### Screening crystals of space group Cmc2_1 that contain germanium by their formation energy

The target is a formation energy of -0.645 eV/atom, with a tolerance of 0.100 eV/atom. There are 14 crystals of space group Cmc2_1 that contain germanium to choose from. We calculate them one at a time, with PBE in VASP.

We already know the mean atomic mass of each candidate. They are shown in the table below.

\begin{tabular}{lr}
\hline
candidate & mean atomic mass (u) \\
\hline
Ag2GeS3 & 64 \\
Er4Ni5Ge6 & 93 \\
Li4GeS3O & 24 \\
Ge2As2O & 62 \\
HfGeTe4 & 127 \\
Sc2HfGeO7 & 41 \\
MgGeO2 & 32 \\
Sc2TiGeO7 & 29 \\
Er2Fe2GeSe8 & 89 \\
ZrGeTe4 & 112 \\
Si5Ge & 36 \\
Sc2ZrGeO7 & 33 \\
CuGeO2 & 42 \\
Ge2N2O & 38 \\
\hline
\end{tabular}

The mean atomic mass is a good guide here. For crystals of space group Cmc2_1 that contain germanium, earlier results show that a higher mean atomic mass mostly means a higher formation energy. We choose candidates with this in mind.

First we calculate Er2Fe2GeSe8. The result is -1.031 eV/atom. This result is too low. So we pick a crystal with a higher mean atomic mass. We choose Er4Ni5Ge6, whose mean atomic mass is 93 u. It gives -0.601 eV/atom. This crystal is the one we wanted. The search ends after two runs.